Which of 12 crystals of three elements has a volume per atom of 20.60 Å³, within 0.70 Å³? The volume per atom is calculated with PBE+D3 in VASP, one candidate at a time. Known mean atomic mass of the candidates:

| candidate | mean atomic mass (u) |
|---|---|
| InBP2 (R3m) | 46.89 |
| GaInSb2 (P-4m2) | 107.02 |
| Li2AgSn2 (I4_1/amd) | 71.83 |
| ZnSiN2 (R3m) | 30.37 |
| LaHS (P4/nmm) | 57.33 |
| AlInP2 (P-4m2) | 50.94 |
| SiGeSn2 (P-4m2) | 84.53 |
| Sr2ZnP2 (Ibam) | 60.51 |
| Mg4HgO5 (Immm) | 37.78 |
| Au4NF (P-43m) | 136.81 |
| CuAgO (Cmme) | 62.47 |
| Ga2AsP (R3m) | 61.34 |

Within crystals of three elements, earlier results show mean atomic mass and volume per atom mostly rising together, a higher mean atomic mass with a larger volume per atom. This guides the search.

For LaHS, the first candidate, the volume per atom is 17.70 Å³. The value lies below the target, so CuAgO is chosen for its higher mean atomic mass, 62.47 u. It yields 15.54 Å³. The rule of thumb fails for CuAgO, whose result lies further from the target. The mean atomic mass is not the only factor. To raise the value, SiGeSn2 (mean atomic mass 84.53 u, so higher) is tried: 28.72 Å³. Following a linear estimate, the target should lie at a mean atomic mass of about 70.94 u. No remaining crystal is closer to this than Li2AgSn2, at 71.83 u. Its result is 20.73 Å³. The result is within the tolerance. This crystal is the one sought, found after four runs.